### Pressure as a means of setting the lattice parameter a of NaCoO2 (R-3m)

We determine the pressure at which the lattice parameter a of NaCoO2 (R-3m) reaches 2.8773 Å to within 0.0020 Å, using PET-OMAD-S calculations performed with UPET 0.3.1. In the present work, only the settings 0, 2.5, 5, 7.5 and 10 GPa were accessible to calculation.

The search starts at 0 GPa and returns 2.8906 Å.

The current value is too high. As pressure usually shortens the lattice parameters, the appropriate next setting is 5 GPa, for which the calculation returned 2.8673 Å.

A linear estimate based on the last two runs places the target near 2.9 GPa. The closest available setting is 2.5 GPa, which yields 2.8783 Å.

This value lies within the tolerance, and the search therefore ends after three runs.

For reference, the complete sequence of runs is given in the following table.

| pressure (GPa) | a (Å) |
|---|---|
| 0 | 2.8906 |
| 5 | 2.8673 |
| 2.5 | 2.8783 |